Target: a lattice parameter c of 3.451 Å ± 0.005 Å for Ti5Se4 (I4/m). The setting varied is pressure, and each run is an HSE06 calculation in the unnamed plane-wave code. The available settings are limited to 0, 2.5, 5 and 7.5 GPa.

At 2.5 GPa, the starting point, the result is 3.437 Å.

It is known that pressure usually shortens the lattice parameters. As the value at this point was too low, 0 GPa was chosen next and returned 3.464 Å. The search closes with no setting found. 0 GPa gives the closest result, 3.464 Å, and is one of the two neighbouring settings 0 GPa and 2.5 GPa whose results bracket 3.451 Å. Joining those results with a straight line gives about 1.2 GPa for the target.